## Reaching a target minimum optical phonon frequency in TaIr3 (Cu3Au type) by varying the biaxial strain in the (001) plane

The question addressed by these vdW-DF-C09 calculations in SIESTA 5.4.2 is at which biaxial strain in the (001) plane the minimum optical phonon frequency of TaIr3 (Cu3Au type) equals 119 cm⁻¹, within a tolerance of 1 cm⁻¹. Only the settings 0, +0.75, +1.5 and +2.25 % were available for the runs.

The first run, at +2.25 %, gives 111 cm⁻¹. The opening run sat at one end of the available settings, and the value it produced was too low. The remaining candidates all lie on one side, so +0.75 % comes next. Its result is 123 cm⁻¹.

A linear estimate from the last two results places the target near +1.25 %, so the next run is at +1.5 %, the closest available setting. It yields 119 cm⁻¹. The result lies within the tolerance, and the search is complete after three runs.